For FeNiPdPt (Pmmm), the Fermi velocity is to be brought to 3.11 ×10⁵ m/s, within 0.01 ×10⁵ m/s, by varying the pressure. Calculations with PBE in GPAW 26.7.0 supply the values. Calculations are available only at 0, 4, 8 and 16 GPa.

At 16 GPa, the starting point, the result is 3.13 ×10⁵ m/s. A value too high at the extreme setting leaves settings on one side only. Of these, 8 GPa comes next. Its result is 3.10 ×10⁵ m/s. This meets the tolerance. The search is complete. An interpolation between the runs places the exact value of 3.11 ×10⁵ m/s near 10.67 GPa.